# Finding a crystal with a chosen longitudinal speed of sound among crystals that contain nickel

Target: longitudinal speed of sound of 6.199 km/s ± 0.100 km/s among 9 crystals that contain nickel. Candidates are calculated one by one with PBE in the unnamed plane-wave code.

Each candidate's mean nearest-neighbour distance is already known from earlier calculations, as listed below.

```json
[
  {"candidate": "Ni3PdSi4 (P2_1/m)", "mean nearest-neighbour distance (Å)": 2.31},
  {"candidate": "HfTiNi2O6 (R3)", "mean nearest-neighbour distance (Å)": 1.98},
  {"candidate": "TiAlNi2 (Heusler)", "mean nearest-neighbour distance (Å)": 2.55},
  {"candidate": "FeCo2Ni (P4/mmm)", "mean nearest-neighbour distance (Å)": 2.50},
  {"candidate": "Fe5Ni4Pt (Pmmm)", "mean nearest-neighbour distance (Å)": 2.49},
  {"candidate": "Ti2CoNiO6 (R3)", "mean nearest-neighbour distance (Å)": 1.92},
  {"candidate": "Ni3SnPbS2 (R-3m)", "mean nearest-neighbour distance (Å)": 2.37},
  {"candidate": "NiRhPb4 (I422)", "mean nearest-neighbour distance (Å)": 2.92},
  {"candidate": "NiRuSi2 (P2_1)", "mean nearest-neighbour distance (Å)": 2.39}
]
```

In earlier results for crystals that contain nickel, mean nearest-neighbour distance and longitudinal speed of sound mostly move in opposite directions: a larger mean nearest-neighbour distance goes with a lower longitudinal speed of sound. The next candidate is chosen on that basis.

Run 1, Fe5Ni4Pt: 5.562 km/s.

The result is too low. Moving to a smaller mean nearest-neighbour distance, Ni3SnPbS2 at 2.37 Å gives 3.548 km/s.

The result for Ni3SnPbS2 moved away from the target, against the rule of thumb. Mean nearest-neighbour distance is not all that counts. The search continues. To bring the value up, Ti2CoNiO6 is chosen for its smaller mean nearest-neighbour distance (1.92 Å). Result: 7.372 km/s.

A linear estimate puts the target at a mean nearest-neighbour distance of about 2.06 Å. HfTiNi2O6 comes nearest with 1.98 Å and yields 6.183 km/s.

This crystal matches the target within the tolerance, which ends the search after four runs.